For BaMoO3 (cubic perovskite), the biaxial strain in the (110) plane is sought at which the strain normal to the plane equals −0.93 % within 0.20 %. The search uses rev-vdW-DF2 as implemented in VASP. Calculations can be run only at the following settings: -2, -1, +1 and +2 %.

At −1 %, the starting point, the result is 0.86 %.

The value so far is too high. Since a crystal that is stretched in a plane usually gets thinner across it, the next setting lies on the side this indicates, and +1 % gives −0.81 %.

This is within tolerance of the target, so the search ends here.